Finding the strain along [111] under uniaxial stress that gives YRh3C (Pm-3m) a target density

To find the strain along [111] under uniaxial stress that brings the density of YRh3C (Pm-3m) to 9.63 g/cm³ (within 0.01 g/cm³), I ran a series of r2SCAN+D3(BJ) calculations in the unnamed plane-wave code. The only settings I can do runs at are -1.5, 0, +1.5 and +3 %.

My first run was at +3 %, which gives 9.52 g/cm³. The current value is too low. I went to +1.5 % because stretching a crystal usually lowers its density, and that run returned 9.58 g/cm³.

A straight line through the last two runs reaches the target at about +0.2 %. The nearest setting I can use is 0 %, which gives 9.63 g/cm³. That meets the target within the tolerance, after three runs.